Locating the wanted shear modulus among crystals of space group P-3m1

Which of 8 crystals of space group P-3m1 has a shear modulus of 55.31 GPa, within 5.00 GPa? Candidates are calculated one at a time with PBEsol in the unnamed code. The following formation energies come from earlier calculations on the candidates.

```
candidate,formation energy (eV/atom)
Sc2HfN3,-2.0787
Ti3Cu2Mo,-0.0989
Ti3Al2Mo,-0.3824
Sc2ZrN3,-2.0665
Ti3MoGe2,-0.5583
Ti3MoSi2,-0.6317
Zr3CN2,-1.6267
Ti3CN2,-1.6139
```

In earlier results on crystals of space group P-3m1, formation energies and shear moduli mostly move in opposite directions, a higher formation energy going with a lower shear modulus. The search relies on this. Sc2HfN3 comes first and gives 180.24 GPa. To lower the result, Ti3MoSi2 is tried, with a higher formation energy of -0.6317 eV/atom. It gives 53.13 GPa. With this crystal the target 55.31 GPa is met, and the search ends after two runs.